At which pressure does the lattice parameter c of ZrHfSe2O2 (Pmm2) equal 7.289 Å, within 0.010 Å? vdW-DF-cx calculations in SIESTA 5.4.2 are used to answer this. Runs are available at 0, 2.5, 5 and 10 GPa and at no intermediate or further settings.

The first calculation is done at 0 GPa and gives 7.551 Å.

The result so far is too high. Since pressure usually shortens the lattice parameters, the next run used 5 GPa, which gave 7.408 Å.

A linear estimate based on the last two runs gives 9.2 GPa. This is rounded to the nearest available setting, 10 GPa, which gives 7.292 Å.

This meets the target within the tolerance. The search stops here, with three runs made in total.